**Screen of crystals of space group P4/mmm that contain sulfur by formation energy**

The target is a formation energy of -0.4459 eV/atom, with a tolerance of 0.0500 eV/atom, among 13 crystals of space group P4/mmm that contain sulfur. Each candidate is calculated in turn with MACE-MPA-0 in MACE 0.3.16.

Earlier calculations give the mean nearest-neighbour distance for every candidate, as listed here.

```
candidate   mean nearest-neighbour distance (Å)
La2NiSiS6                                2.4455
CaRuSO2                                  2.2328
La4BiSbS4                                2.9899
Pb4Te2SeS                                3.1437
YPbPS                                    2.8751
ZnSnS2                                   2.7470
Sr2NbBiS6                                2.7082
Mg5ZnS6                                  2.5898
CaNbSO2                                  2.2715
SnPbSO2                                  2.3487
PbSnS2                                   2.9672
GePb3Te2S2                               3.0424
Pb2SeS                                   3.0629
```

Among crystals of space group P4/mmm that contain sulfur, a larger mean nearest-neighbour distance has mostly gone with a higher formation energy in earlier results, and the search uses this as a guide. First in line is SnPbSO2, with a formation energy of -0.9556 eV/atom. The result falls short of the target. Moving to a larger mean nearest-neighbour distance, the next candidate is Mg5ZnS6 (2.5898 Å), which gives -1.2737 eV/atom. The result for Mg5ZnS6 moved away from the target, against the rule of thumb, so mean nearest-neighbour distance is not all that counts. The search goes on. Since the value is below the target, a candidate with a larger mean nearest-neighbour distance is chosen: Pb2SeS, at 3.0629 Å. Its result is -0.5525 eV/atom. The last two results, joined by a straight line, point to a mean nearest-neighbour distance near 3.1328 Å. Next is Pb4Te2SeS, whose mean nearest-neighbour distance of 3.1437 Å is the closest remaining. The result is -0.4397 eV/atom. That makes it the crystal sought, and the search stops after four runs.